The entropy at 298 K of NbP (I4_1md) as a function of share of Nb replaced by Ta: locating the target

The question for NbP (I4_1md) is at which share of Nb replaced by Ta its entropy at 298 K reaches 23.6 J/(K·mol of atoms), within 0.1 J/(K·mol of atoms). We are answering it with PET-OMAD-S calculations in UPET. Runs are only possible at 0, 25, 50, 75 and 100 %.

First up is the run at 75 %, which gives 24.6 J/(K·mol of atoms). That is too high, and one run doesn't tell us which way to go, so we tried 50 % next. It gives 24.0 J/(K·mol of atoms). From the last two points, a straight line hits the target at roughly 33 %. The closest setting on offer is 25 %, with a result of 23.4 J/(K·mol of atoms). We have run out of settings to try. 25 % and 50 % sit next to each other and their results straddle 23.6 J/(K·mol of atoms), but neither is close enough. The better of the two is 25 %, giving 23.4 J/(K·mol of atoms). A linear estimate places the target near 33 %.

The runs above are summed up in the table that follows, in the order we ran them.

```
share replaced (%)  entropy at 298 K (J/(K·mol of atoms))
75                                                   24.6
50                                                   24.0
25                                                   23.4
```